Picking a crystal from crystals that contain platinum by its density

Which of 11 crystals that contain platinum has a density of 10.811 g/cm³, within 0.300 g/cm³? To find out, the density is calculated with HSE12 in the unnamed plane-wave code, one candidate at a time. What is known beforehand is the mean atomic mass of each crystal, listed in the table below.

| candidate | structure | mean atomic mass (u) |
|---|---|---|
| PtRh | P4/nmm | 149.0 |
| Fe2PtSi | F-43m | 83.7 |
| AgPt | P4/nmm | 151.5 |
| Pt4Mo | I4/m | 175.3 |
| PtRu | P4/nmm | 148.1 |
| GaFe2Pt | F-43m | 94.1 |
| TiCu4Pt | F-43m | 82.9 |
| CoNiPt2 | P4/mmm | 126.9 |
| Fe2PtSn | F-43m | 106.4 |
| Pt2B | Pnnm | 133.7 |
| Fe2PtPb | F-43m | 128.5 |

In earlier calculations on crystals that contain platinum, a higher mean atomic mass has mostly been accompanied by a higher density, which gives the search a sensible direction. To start with, Pt4Mo is calculated and gives 19.481 g/cm³. Being too high, the result points towards a lower mean atomic mass, so GaFe2Pt is tried next. Its mean atomic mass is 94.1 u, and it yields 11.493 g/cm³. On a linear estimate from the last two results, the target lies at a mean atomic mass near 87.2 u. Fe2PtSi, with 83.7 u, is the closest of the remaining crystals and gives 10.815 g/cm³. That falls inside the tolerance, so this is the crystal the search set out to find.